Band gap of crystals that contain nitrogen: selection of a candidate

The band gap of 13 crystals that contain nitrogen is calculated one candidate after another with G0W0@PBE in VASP, until one is within 0.100 eV of 6.041 eV. Before the calculations, the structures were relaxed using PBE. For all candidates the mean atomic mass is known in advance. The values are:

```
candidate   structure  mean atomic mass (u)
Al3GaIn2N6       P3m1                  38.7
SnPN3            Amm2                  38.3
Sc2AlInN4        P2/m                  36.0
Li7Au2N3         R-3m                  40.4
Al2GaBN4           Pm                  23.8
YAlN2            R-3m                  36.0
YScAl2N4           Pm                  30.5
AlN         rock salt                  20.5
ScAlInN3           Cc                  38.1
Ga3AlN4         P-43m                  36.5
Ca2NF           P-3m1                  28.3
YSc2InN4         Pmm2                  43.7
Sc3InN4          Cmmm                  38.2
```

Among crystals that contain nitrogen, a higher mean atomic mass has mostly gone together with a smaller band gap in earlier results, and the choice was made accordingly.

1. For the first candidate, Al3GaIn2N6, the result is 1.913 eV.
2. The value is below the target, and AlN, with a lower mean atomic mass of 20.5 u, is tried next. It gives 6.036 eV.

This is the crystal being searched for, and the search ends after two runs.